Among 10 crystals that contain bismuth, which one has a volume per atom of 35.78 Å³ (within 0.90 Å³)? We compute candidates singly with MACE-MPA-0 in MACE. The mean atomic mass is known beforehand for every candidate, as the table shows.

```
candidate            mean atomic mass (u)
ErBi2ClO4 (P4/mmm)                  85.58
Lu2BiAs (P4/nmm)                   158.46
Ba4BiPO (I4mm)                     115.04
Sr2FeBiO6 (Fm-3m)                   53.61
LaScAlBiO6 (P4_2/m)                 51.58
AlBiO3 (R-3c)                       56.79
CaBiI (Fmmm)                       125.32
NaBiO2 (C2/c)                       65.99
TaPb2BiO6 (Pmna)                    90.03
BiSbS2O2 (Cmmm)                     71.14
```

Earlier results for crystals that contain bismuth show that those with a higher mean atomic mass mostly have a larger volume per atom. We use this to guide the choice. The first candidate is NaBiO2, and its volume per atom comes out as 15.96 Å³. Since the value is too low, we choose CaBiI, with a higher mean atomic mass of 125.32 u, and obtain 35.91 Å³. This meets the target 35.78 Å³, so this crystal is the one we look for. The search ends after two runs.